# Target mean nearest-neighbour distance among crystals of space group Pmm2

Among 16 crystals of space group Pmm2, one with a mean nearest-neighbour distance of 2.446 Å (tolerance 0.020 Å) is sought. Each candidate is calculated in turn with SevenNet-l3i5 in SevenNet.

Known mean atomic mass of each candidate:

| candidate | mean atomic mass (u) |
|---|---|
| PtRuW2 | 166.0 |
| Fe3Co4Ni5 | 58.1 |
| CaTi2PbO6 | 43.9 |
| TaGeSn2O8 | 51.6 |
| Si2GeSn | 61.9 |
| GeSn3O8 | 46.4 |
| MnFe2Ni7Pd2 | 65.9 |
| MnCuAs | 64.5 |
| YSc3AlInN6 | 37.5 |
| BeCdSeS | 58.1 |
| MnFe2Co5Pd4 | 73.9 |
| Sr2ZrHfO6 | 54.1 |
| ZrHfNb2O8 | 48.6 |
| Ca2NbBiO6 | 47.8 |
| Fe3CoNi5Pt3 | 92.1 |
| FeCo3Pt3Mo | 114.2 |

In earlier results for crystals of space group Pmm2, mean atomic masses and mean nearest-neighbour distances mostly rise together, a higher mean atomic mass going with a larger mean nearest-neighbour distance. This guides the choice. For Ca2NbBiO6, tried first, the mean nearest-neighbour distance comes out at 2.071 Å. Too low, hence Fe3CoNi5Pt3, with mean atomic mass 92.1 u, which is higher. It gives 2.510 Å. By a straight line through the last two results, the target lies at a mean atomic mass of about 85.6 u, so MnFe2Co5Pd4 (73.9 u) is next: 2.520 Å. The result for MnFe2Co5Pd4 moved away from the target, against the rule of thumb, so mean atomic mass is not all that counts. The search continues. To come down, the search turns to a lower mean atomic mass: MnCuAs (mean atomic mass 64.5 u) yields 2.455 Å. The answer is MnCuAs, at 2.455 Å, found in four runs.